Calculations with PBEsol in GPAW are used to find at which biaxial strain in the (0001) plane the density of CuScO2 (R-3m) comes to 4.35 g/cm³, within 0.01 g/cm³. Only the settings 0, +1.5, +3 and +4.5 % can be used.

The first run, at 0 %, gives 4.64 g/cm³. The current result is too high. It is known that stretching a crystal usually lowers its density. This points to +1.5 %, which gives 4.54 g/cm³.

A linear estimate from the last two runs puts the target near +4.4 %. We run at +4.5 %, the closest setting, and get 4.35 g/cm³. The result meets the target of 4.35 g/cm³ within the tolerance. The search ends after three runs.